Suppose we need the minimum direct gap of HfSi2GeO8 (P3) to be 4.66 eV, within 0.01 eV. We find the biaxial strain in the (0001) plane that achieves this by calculating with vdW-DF in SIESTA at one setting after another. Before these calculations, the structures had been relaxed with another method, r2SCAN. The available settings are -1.6, -0.8, 0, +0.8 and +1.6 %. Any answer therefore has to be one of these values.

The first run, at 0 %, gives 4.75 eV. The result lies above the target, but from a single run the right direction is unknown. A run at -1.6 % gives 4.80 eV.

The change went in the wrong direction, so the next run is at +0.8 %, on the opposite side, giving 4.71 eV. The last two runs define a straight line, and it meets the target at about +2.13 %. Since +1.6 % is the nearest setting we can use, we run there and find 4.66 eV. The value is within the tolerance, which completes the search after four runs.